Finding the thickness of a film with (11-20) faces at which Mg4Se3S (P-6m2) reaches a target electron affinity

The question addressed here is the thickness of a film with (11-20) faces needed for the electron affinity of Mg4Se3S (P-6m2) to reach 2.90 eV within 0.01 eV. It is answered by r2SCAN calculations run in the unnamed code. Calculations are available only at 4.5, 6.7, 8.9 and 11.1 Å.

A first calculation at 6.7 Å yields 2.80 eV. The result lies below the target. To find out which way to move, a second run is made at 8.9 Å, giving 2.78 eV.

This moved away from the target. The search therefore turns to the other side, at 4.5 Å, which gives 2.90 eV. The value falls within the tolerance, which ends the search after three runs.